Target: a density of 4.793 g/cm³ for LiNbO3 (R-3c), within 0.008 g/cm³. To get there, the pressure is changed and each run is calculated in VASP 6.6.1 with PBEsol. Runs can be done only at 0, 1.5, 3, 4.5 and 6 GPa.

Beginning with 0 GPa, the value comes out at 4.642 g/cm³.

Pressure raises the density. With the value too low, that points to 3 GPa as the next setting. Result: 4.729 g/cm³.

Right direction, too short a step. The next run at 4.5 GPa gives 4.771 g/cm³.

Moving further in the same direction, to 6 GPa, gives 4.811 g/cm³.

Between 4.5 GPa and 6 GPa the result passes 4.793 g/cm³, yet both miss the tolerance. There is no setting in between. Best available: 6 GPa, giving 4.811 g/cm³. By a straight line between the two, the target would be reached at roughly 5.3 GPa.